The task was to find the biaxial strain in the (001) plane that brought the mean nearest-neighbour distance of MgZn2O3 (I-4m2) to 1.973 Å, within 0.001 Å. Calculations were done with rigid-ion Morse in LAMMPS. The search was limited to the settings for which runs were possible, namely -2.4, -1.2, 0, +1.2 and +2.4 %.

A first run at -2.4 % gave 1.962 Å. Because stretching a crystal usually moves its atoms apart, and the value so far was too low, we moved to 0 %. It gave 1.968 Å.

A straight line through the last two runs reached the target at about +2.0 %. The nearest available setting was +2.4 %, which gave 1.973 Å. It was within the tolerance, so the search stopped there.